La2SO2 (P-3m1): solving for the pressure at a wanted minimum direct gap

Calculations with PBEsol in VASP 6.6.1 were used to find the pressure at which the minimum direct gap of La2SO2 (P-3m1) is 3.350 eV, within 0.010 eV. The setting can only take the values 0, 4, 8 and 16 GPa.

Starting at 16 GPa gives 3.447 eV. Too high at the extreme setting means the remaining settings are all on one side. The next run uses 8 GPa and returns 3.350 eV. That is within the tolerance of the target, so the search stops here after two runs.